Finding the biaxial strain in the (001) plane that gives Si2GeC (Pmn2_1) a set density

Target: a density of 3.916 g/cm³ for Si2GeC (Pmn2_1), within 0.005 g/cm³. Calculations with PBE in GPAW 26.7.0 search over biaxial strain in the (001) plane. Available settings for runs: -2.25, -1.5, -0.75 and 0 %, and none in between.

At 0 %, the result is 3.844 g/cm³.

The current value is too low. As stretching a crystal usually lowers its density, the search steps to −0.75 % and obtains 3.880 g/cm³.

The last two runs, joined by a straight line, point to about −1.50 %. −1.5 % is the closest available and gives 3.914 g/cm³.

That is close enough to 3.916 g/cm³, within tolerance, so no further run is made.

Table of runs, in order of execution:

```json
[
  {"strain (%)": 0, "density (g/cm³)": 3.844},
  {"strain (%)": -0.75, "density (g/cm³)": 3.880},
  {"strain (%)": -1.5, "density (g/cm³)": 3.914}
]
```